Which biaxial strain in the (11-20) plane brings the volume per atom of GeSiC2 (R3m) to 11.601 Å³? We accept anything within 0.020 Å³. To find out, we run GFN1-xTB in tblite. There are runs at -1, -0.5, 0, +0.5 and +1 %. Those are the only settings we can use.

The search begins at +0.5 %, which gives 11.870 Å³. Right now we are too high. From physics, stretching a crystal usually gives it more volume. So the next run should use -0.5 %. That run gives 11.693 Å³. From a straight line through the last two runs, the target sits at roughly -1.02 %. Running at -1 %, the closest option, gives 11.606 Å³. That is close enough to the target. The search took three runs.